Pressure needed for a chosen lattice parameter a in SiC (P6_3mc)

At which pressure does the lattice parameter a of SiC (P6_3mc) reach 3.039 Å, within 0.002 Å? We answer this with PBEsol calculations in Quantum ESPRESSO. The available settings are 0, 3, 6 and 9 GPa. No other settings can be run.

A first calculation at 0 GPa returns 3.078 Å.
So far the result is too high. We know that pressure usually shortens the lattice parameters. This points to 6 GPa, which gives 3.051 Å.
A straight line through the last two runs reaches the target near 8.7 GPa. The closest available setting is 9 GPa, which gives 3.039 Å.
The value is close enough. The search ends after three runs.

The runs appear below in the order in which they were done.

```
pressure (GPa)	a (Å)
0	3.078
6	3.051
9	3.039
```